## Target volume per atom within a set of crystals of space group R3m

Using VASP with PBE, the volume per atom is calculated for candidates from 13 crystals of space group R3m, one at a time, until one reaches 15.37 Å³ within 0.90 Å³.

The candidates, with their previously known mean atomic masses, are these:

\begin{tabular}{lr}
\hline
candidate & mean atomic mass (u) \\
\hline
In7Sb5As2 & 111.6 \\
Zn3GaAu3Sb & 122.3 \\
Zr3C2 & 59.5 \\
HfTiN2 & 63.6 \\
HfNbSiC & 77.9 \\
NaLiICl & 48.1 \\
GaAlSb2 & 85.1 \\
Ti4MoCN4 & 35.5 \\
Ge3SnPb4 & 145.7 \\
Al3Ga4Sb3As4 & 73.2 \\
LuMnCoO4 & 50.4 \\
GeSb2P2I2 & 90.3 \\
Dy2Al5Fe12 & 59.5 \\
\hline
\end{tabular}

Earlier results for crystals of space group R3m show that those with a higher mean atomic mass mostly have a larger volume per atom, and this guides the choice of candidates. Starting with In7Sb5As2 gives a volume per atom of 34.53 Å³. The result lies above the target. The next choice, Ti4MoCN4, has a lower mean atomic mass of 35.5 u and gives 9.79 Å³. A straight line through the two most recent results gives an estimated mean atomic mass of 52.7 u for the target. LuMnCoO4, whose mean atomic mass of 50.4 u is the nearest available, gives 12.15 Å³. Drawing a straight line through the two latest results gives a mean atomic mass of about 70.7 u. Al3Ga4Sb3As4, with 73.2 u, is the nearest of those remaining and gives 26.41 Å³. Since the result is above the target, Zr3C2 is chosen next for its lower mean atomic mass of 59.5 u. Its result is 15.79 Å³. This is the crystal that was sought, and the search ends here.